### A search over thickness of a film with (11-20) faces for the wanted minimum direct gap of ZnHgSeS (R3m)

The goal is a minimum direct gap of 0.76 eV for ZnHgSeS (R3m), within 0.05 eV. We look for the thickness of a film with (11-20) faces that gives it. The runs use PBEsol in the unnamed plane-wave code. There are runs at 4.1, 8.1, 12.2 and 16.3 Å. Those are the only settings we can use.

The first run is at 12.2 Å. It gives 0.93 eV.

Too high. With only one point, the direction is unclear. A second run at 16.3 Å gives 0.76 eV.

That is close enough to the target. The search took two runs.